Screening of crystals of three elements for a target minimum direct gap

The target is a minimum direct gap of 1.13 eV, with a tolerance of 0.07 eV, and the candidates are 12 crystals of three elements. Their minimum direct gap is calculated individually with LDA in Quantum ESPRESSO 7.5. All calculations use structures relaxed beforehand with rev-vdW-DF2. Known values of the mean atomic mass for the candidates are as follows.

| candidate | mean atomic mass (u) |
|---|---|
| WMoTe4 (P-3m1) | 131.7 |
| Li2ICl (Amm2) | 44.1 |
| Ge2SeS (Pmc2_1) | 64.1 |
| GePbO2 (Cmc2_1) | 78.0 |
| W4Te5Se3 (P3m1) | 134.2 |
| CdPbSe2 (P3m1) | 119.4 |
| SnPb2I6 (P3m1) | 143.8 |
| GeSb2Te4 (R3m) | 118.1 |
| AlB2N3 (Cmcm) | 15.1 |
| Ge3SnS4 (Pm) | 58.1 |
| WMoO6 (Pm) | 47.0 |
| GeSnS2 (P2_1/m) | 63.9 |

In earlier results for crystals of three elements, the mean atomic mass and the minimum direct gap mostly move in opposite directions, a higher mean atomic mass corresponding to a smaller minimum direct gap. This trend directs the search.

The first calculation, for Ge2SeS, yields a minimum direct gap of 1.02 eV. Too low a result calls for a lower mean atomic mass. The candidate Ge3SnS4, at 58.1 u, gives 1.10 eV. With 1.10 eV, Ge3SnS4 satisfies the target, and the search is complete after two runs.